We determine the biaxial strain in the (001) plane at which Zr2VN3 (I4/mmm) attains a maximum atomic spin moment of 1.110 μB to within 0.020 μB, using PBEsol in VASP 6.6.1. Calculations are available only at -1, 0, +1 and +2 %.

Starting from 0 %, the calculation gives 1.297 μB. With the result above the target and only one point available, a run at +1 % tests the direction. It returns 1.429 μB. Linear estimation from the two latest runs gives about -1.4 %. The nearest available setting is -1 %, which returns 1.098 μB. The search is complete after three runs, since this value matches the target within the tolerance.

The table below summarizes every run in chronological order.

| strain (%) | max. spin moment of an atom (μB) |
|---|---|
| 0 | 1.297 |
| 1 | 1.429 |
| -1 | 1.098 |